# Finding the biaxial strain in the (010) plane that gives InAg2Sn (Cmmm) a chosen volume per atom

Calculations with PBE in SIESTA are used to find at which biaxial strain in the (010) plane the volume per atom of InAg2Sn (Cmmm) equals 21.57 Å³, within 0.04 Å³. Calculations are available only at -2, -1, 0, +1 and +2 %.

At 0 %, the first calculation gives 21.81 Å³. The value found up to this point is too high. Stretching a crystal usually gives it more volume, so the search moves to −1 %, where the result is 21.55 Å³. This meets the target of 21.57 Å³ within the tolerance, which ends the search.